We search 11 crystals that contain indium for one with a volume per atom of 27.3 Å³, give or take 0.6 Å³, running MACE-MPA-0 in MACE for one candidate at a time.

Each candidate comes with a known mean atomic mass, as follows:

```
candidate    structure  mean atomic mass (u)
AlGa2InAsP3         Cm                 56.14
SrIn2P2       P6_3/mmc                 75.84
V3In3N8             Pm                 43.52
In6As3P2N         P3m1                 82.47
Y3In2N5           R-3m                 56.64
In2NiCu           P2/m                 87.97
InSbSe4           Cmmm                 92.08
La4InTe3        I4/mmm                131.66
GaInO3              Cm                 46.51
Hf2InFe4As        R-3m                 96.26
Li4In2CoCu         R3m                 47.48
```

Among crystals that contain indium, a higher mean atomic mass mostly goes with a larger volume per atom, according to earlier results. The search uses this to pick candidates.

We start with AlGa2InAsP3 and get 22.8 Å³.

The result lies below the target. Next is SrIn2P2, whose mean atomic mass is higher (75.84 u), and it yields 26.9 Å³.

This crystal is the one the search looks for, so it stops here.